Calculations with PET-OMat-S in UPET determine the biaxial strain in the (001) plane at which the volume per atom of GeC (zinc blende) comes to 12.513 Å³, within 0.020 Å³. Settings other than 0, +1, +2 and +3 % are not available.

A first run at +1 % yields 12.355 Å³. So far the value is too low, and stretching a crystal usually gives it more volume. This points to +3 %, which gives 12.681 Å³. The last two runs, joined by a straight line, reach the target at about +2.0 %. The run at +2 %, the nearest setting, yields 12.518 Å³. The result is within the tolerance, so the search stops here, after three runs.